The aim is to find the strain along [001] under uniaxial stress at which Si2Ge (I-4m2) has a transverse strain of 0.313 %, within 0.060 %. Each run is a PET-OMAD-S calculation in UPET. The search is limited to the settings -2, -1, +1 and +2 %, since runs are possible there and nowhere else.

The search starts at +2 %. The result is -0.597 %. The current result is too low, and a crystal that is stretched in one direction usually shrinks across it. The search therefore continues with -1 %, which gives 0.317 %. This result is close enough to the target, so no further run is needed. Interpolated between the runs, 0.313 % itself lies at about -0.99 %.